This section determines, by PBEsol calculations in VASP, the biaxial strain in the (0001) plane that brings the volume per atom of Cd2TeSe (P3m1) to 31.67 Å³ with a tolerance of 0.08 Å³. The available runs are restricted to -1.5, 0, +1.5 and +3 %.

The first run, at 0 %, gives 31.17 Å³. The value so far is too low. Since stretching a crystal usually gives it more volume, the next setting lies on the side this indicates, and +3 % gives 32.23 Å³. On a linear estimate from the two most recent runs, the target lies near +1.4 %. A run at +1.5 %, the nearest available setting, gives 31.70 Å³. The search therefore stops at +1.5 %, where the value of 31.70 Å³ meets the target of 31.67 Å³. In all, three runs were needed.

All runs discussed in this section are collected in the table below, in chronological order.

\begin{tabular}{lr}
\hline
strain (\%) & volume per atom (Å³) \\
\hline
0 & 31.17 \\
3 & 32.23 \\
1.5 & 31.70 \\
\hline
\end{tabular}